**Screening of crystals of space group I-4m2 for a specified elastic constant C44**

Which of the 11 crystals of space group I-4m2 has an elastic constant C44 of 16 GPa, within 1 GPa? To answer this, candidates were calculated one after another with SevenNet-0 in SevenNet. For reference, the previously calculated formation energy of each candidate is given in the table.

```
candidate  formation energy (eV/atom)
In2CuPSe2                      -0.380
AlIn6As7                       -0.261
InAu2Pd                        -0.287
Li2ScInO4                      -2.375
Zn3Te2Se                       -0.555
ZrPtRuSi2                      -0.883
Cd3Se2S                        -0.632
Ga5SbP4                        -0.342
NbSi2BiO8                      -2.291
Zn3Se2S                        -0.745
Hg3Se2S                        -0.179
```

In previous work on crystals of space group I-4m2, crystals with a higher formation energy were found for the most part to have a lower elastic constant C44. This observation informed the order in which candidates were examined.

We began with Cd3Se2S, for which the elastic constant C44 was calculated to be 19 GPa.

With the result above the target, the search moved to Zn3Te2Se, whose formation energy is higher at -0.555 eV/atom, and obtained 23 GPa.

The result for Zn3Te2Se moved away from the target, contrary to the rule of thumb, which indicates that the formation energy is not the only factor. The search was nevertheless continued. To lower the value, a candidate with a higher formation energy was selected. Hg3Se2S, with -0.179 eV/atom, gave 13 GPa.

A linear estimate based on the two latest results puts the target near a formation energy of -0.292 eV/atom. The nearest remaining candidate is InAu2Pd, with -0.287 eV/atom, which yielded 15 GPa.

As the value lies within the tolerance, this is the crystal sought, found after four runs.